At which biaxial strain in the (010) plane does the band gap of YTaO4 (P2/c) reach 6.635 eV within 0.004 eV? Determined by calculations with GLLB-SC in GPAW. Structures were relaxed beforehand with PBE. The available settings are limited to -1, 0, +1 and +2 %.

First run at −1 % gives 6.717 eV. +1 % is tried next, as the first run, made at the outermost setting, came out too high and left settings on one side only. Result: 6.680 eV. Correct direction but too small a step. Run at +2 % gives 6.636 eV. The search is complete after three runs, as this result lies within tolerance.